### Identification of a crystal with a prescribed ionisation energy among films with (010) faces

To identify which of 8 films with (010) faces reaches an ionisation energy of 5.40 eV within 0.06 eV, the ionisation energy is calculated candidate by candidate with PBE as implemented in SIESTA. Earlier calculations provide the band gap for each candidate, as summarized below.

```
candidate        crystal structure    film  band gap (eV)
Na3Ag2F5(010)                 Immm   9.7 Å          1.486
TaNbO5(010)                 P2_1/m   7.7 Å          2.372
ZrSiN2O(010)                    Cc   5.7 Å          2.428
Pb3TeSeS(010)                 Imm2   6.3 Å          1.343
Sb2Te2Se(010)                   Pm  10.5 Å          0.302
Ga2InSb3(010)                 Imm2  13.5 Å          0.550
MgZn3O4(010)                    Cm   6.6 Å          1.957
Ge2BiSbTe5(010)                 Cm  12.3 Å          0.679
```

Earlier results indicate that, within films with (010) faces, the ionisation energy mostly rises with the band gap: those with a larger band gap have a higher ionisation energy. The search was directed on this basis.

Calculation of ZrSiN2O(010) as the first candidate yields 6.08 eV. The result lies above the target. Accordingly, MgZn3O4(010), whose band gap of 1.957 eV is smaller, is calculated next and gives 5.87 eV. Linear estimation based on the previous two results points to a band gap of about 0.903 eV. Accordingly, Ge2BiSbTe5(010), with 0.679 eV, is calculated next, giving 4.59 eV. A linear estimate from the two most recent results suggests a band gap of roughly 1.488 eV. The closest candidate left is Na3Ag2F5(010), at 1.486 eV, which yields 4.79 eV. After four runs, the search was concluded without a match. A band gap between 1.486 eV and 1.957 eV is indicated for the sought crystal by the guiding rule and the data collected, but no untried candidate lies within that range. The nearest result was that of MgZn3O4(010), 5.87 eV.